## Finding the biaxial strain in the (010) plane that gives KInP2S7 (C2) a chosen in-plane stress

We want to know at which biaxial strain in the (010) plane the in-plane stress of KInP2S7 (C2) reaches -0.70 GPa, within 0.10 GPa. We answer this with PBEsol calculations in VASP. Runs are available at -3, -1.5, +1.5 and +3 % and at no other settings.

We begin at +3 % and obtain 0.80 GPa. The value obtained so far is too high. Since more stretching needs more tensile stress, the next run uses +1.5 %, which gives 0.57 GPa.

Since the last step helped but did not go far enough, we move on in the same direction to -3 %. The result is -1.48 GPa. At -1.5 %, the available setting closest to the linear estimate of -1.3 % from the last two runs, the result is -0.70 GPa. That is within the tolerance, and the search stops here, after four runs in total.

For reference, the runs are listed below in the order in which they were made.

| strain (%) | in-plane stress (GPa) |
|---|---|
| 3 | 0.80 |
| 1.5 | 0.57 |
| -3 | -1.48 |
| -1.5 | -0.70 |